# Tuning the uniaxial stress of Al4Ga4AsP7 (P3m1) by strain along [0001] under uniaxial stress

Target: uniaxial stress of Al4Ga4AsP7 (P3m1) equal to 0.9 GPa, within 0.2 GPa. The strain along [0001] under uniaxial stress needed is found from PBEsol calculations in VASP. Only the settings -1, -0.5, +0.5 and +1 % are available for calculation.

Run 1, at −1 %: −1.6 GPa. The value so far is too low. Since more stretching needs more tensile stress, the next setting was taken on the side this indicates: +0.5 %, which gave 0.8 GPa. This meets the target of 0.9 GPa within the tolerance. No further runs were made.